For SiSn (P3m1), the aim is a strain normal to the plane of 1.9 %, within 0.2 %, by adjusting the biaxial strain in the (11-20) plane. Each run is calculated with PBEsol in VASP 6.6.1. Calculations are available only at -2, -1, +1 and +2 %.

At +2 %, the first run yields -1.4 %.

It is known that a crystal that is stretched in a plane usually gets thinner across it. As the current value is too low, the next run uses -1 % and gives 0.9 %.

A linear estimate from the last two runs puts the target near -2.3 %. The closest setting available is -2 %, which gives 1.8 %.

This falls within the tolerance, which concludes the search.